Problem: find one of 12 crystals of three elements with a maximum zone-centre phonon frequency without LO shift of 258.7 cm⁻¹, allowing 20.0 cm⁻¹. Calculations use PET-OMat-S in UPET, one candidate at a time.

The bulk modulus of each candidate is known from earlier calculations and is listed below.

| candidate | structure | bulk modulus (GPa) |
|---|---|---|
| MgHgS2 | P-4m2 | 52.3 |
| MnHgS2 | P-4m2 | 54.4 |
| NiMoSi2 | P2_1 | 181.3 |
| ZrHf5N6 | P-3m1 | 249.8 |
| TaV3O8 | Cmmm | 221.1 |
| Co4Ni5Cu3 | Pmm2 | 184.9 |
| Ni2AuSn | P4/mmm | 144.9 |
| Co2PCl | P-4m2 | 76.7 |
| AlRu2O4 | spinel | 208.5 |
| AlCo2Ir | P4/mmm | 191.7 |
| NbMoN2 | P-6 | 295.6 |
| Ga2Pd3Sb2 | C2/m | 90.5 |

For crystals of three elements, earlier results indicate that the maximum zone-centre phonon frequency without LO shift is mostly higher where the bulk modulus is higher. The choice of candidates follows this trend.

1. The first run concerns Ni2AuSn and gives 206.8 cm⁻¹.
2. This is too low, so a crystal with a higher bulk modulus is tried next: Co4Ni5Cu3, whose bulk modulus is 184.9 GPa. It gives 275.0 cm⁻¹.

The search therefore ends with this crystal.